Among 10 crystals of space group Pm, we look for one with a minimum direct gap of 0.58 eV, to within 0.04 eV. Candidates are calculated one after another with LDA in CP2K.

For each candidate, the formation energy is already available from previous calculations:

```
candidate    formation energy (eV/atom)
Al4Te2SeS                        −0.587
Al8Se7S                          −0.747
Ga4Te2SeS                        −0.474
Ge6Te2Se3S                       −0.176
MgZnO2                           −2.190
GeSnSe2S2                        −0.299
Si7PbC8                           0.041
Al2Ga2SbAs3                      −0.341
Cd4Te3Se                         −0.398
Bi3SbTe3Se3                      −0.215
```

For crystals of space group Pm, earlier results indicate that the minimum direct gap is mostly smaller where the formation energy is higher. The choice of candidates follows this trend.

The first candidate is Al8Se7S. Its minimum direct gap comes out at 1.05 eV. The last result is too high, so the next candidate has a higher formation energy: Ge6Te2Se3S, with −0.176 eV/atom. It gives 0.23 eV. From the last two results, a straight line places the target near a formation energy of −0.420 eV/atom. Nearest among those left: Cd4Te3Se (−0.398 eV/atom). Result: 0.37 eV. A line through the last two points meets the target at a formation energy of about −0.731 eV/atom. Al4Te2SeS, with −0.587 eV/atom, lies closest and yields 0.89 eV. A straight line through the last two results puts the target at a formation energy of about −0.474 eV/atom. Of the remaining candidates, Ga4Te2SeS comes nearest (−0.474 eV/atom). It gives 0.56 eV. This is the crystal that was looked for. The search took five runs.